Search among crystals that contain barium for a specified mean nearest-neighbour distance

A crystal with a mean nearest-neighbour distance of 2.094 Å, within a tolerance of 0.040 Å, is sought among 10 crystals that contain barium. Calculations are performed one crystal at a time, with PBEsol in Quantum ESPRESSO. The mean atomic mass is known for all candidates, as shown in the table.

| candidate | structure | mean atomic mass (u) |
|---|---|---|
| Ba2In2O5 | I4/mmm | 64.9 |
| BaSr | Cmmm | 112.5 |
| Ba3Sr3Zn2N6 | P-6 | 63.5 |
| Ba3CaRu2O9 | P-3m1 | 53.2 |
| BaSrGe2O6 | P4/mmm | 46.6 |
| BaAgF3 | cubic perovskite | 60.4 |
| Ba3NaN | P6_3/mmc | 89.8 |
| Ba2ZrTiS6 | P-3m1 | 60.6 |
| Ba2NiB6O12 | R-3 | 28.1 |
| Ba3SrO4 | Pm-3m | 70.5 |

For crystals that contain barium, earlier results indicate that the mean nearest-neighbour distance is mostly larger where the mean atomic mass is higher. The candidates are chosen on this basis. A first calculation for Ba2ZrTiS6 gave a mean nearest-neighbour distance of 2.625 Å. As the last result is too high, BaSrGe2O6, with a lower mean atomic mass (46.6 u), was calculated next and gave 2.078 Å. With this result inside the tolerance, the search among the crystals was concluded after two runs.